**The maximum zone-centre phonon frequency without LO shift of crystals of three elements and a search for a chosen value**

The question here was which of the 9 crystals of three elements reaches a maximum zone-centre phonon frequency without LO shift of 399.0 cm⁻¹ to within 10.0 cm⁻¹. I used r2SCAN in VASP and calculated the candidates one after the other. The following table shows the mean nearest-neighbour distance of the candidates, as known from earlier calculations.

| candidate | structure | mean nearest-neighbour distance (Å) |
|---|---|---|
| HfTa3C4 | Pm-3m | 2.25 |
| Al2BSb3 | I-4m2 | 2.52 |
| Rb4MoS4 | P-43m | 2.78 |
| Pb2TeSe | P4mm | 3.03 |
| MgMn3Te4 | P-43m | 2.77 |
| AgInTe2 | P3m1 | 2.77 |
| Si2Ge3Sn | I-4m2 | 2.46 |
| SrGaSn | P6_3/mmc | 2.94 |
| LaRu2Si2 | I4/mmm | 2.56 |

I chose the next candidate based on earlier results for crystals of three elements, where a larger mean nearest-neighbour distance usually comes with a lower maximum zone-centre phonon frequency without LO shift. I began the search with MgMn3Te4 and obtained 239.6 cm⁻¹. Because the result was too low, I looked for a smaller mean nearest-neighbour distance and chose LaRu2Si2 at 2.56 Å. I got 396.5 cm⁻¹. This crystal is the one I was looking for, so the search ended there.